**Density of Pt3Sn (Cu3Au type) as a function of pressure**

For Pt3Sn (Cu3Au type), the pressure is sought at which the density equals 18.05 g/cm³, within 0.03 g/cm³. Calculations with r2SCAN, carried out in GPAW, provide the answer. Calculations can be performed only at the following settings: 0, 2.5, 5 and 7.5 GPa.

Starting at 0 GPa, one obtains 17.83 g/cm³. At this stage the result is too low. It is known that pressure raises the density, and the search therefore moves to 5 GPa, where the value is 18.22 g/cm³. On a linear estimate from the preceding two runs, the target should be met near 2.8 GPa. The next run is at 2.5 GPa, the nearest setting available, and gives 18.03 g/cm³. This value lies within the tolerance, so no further runs are needed.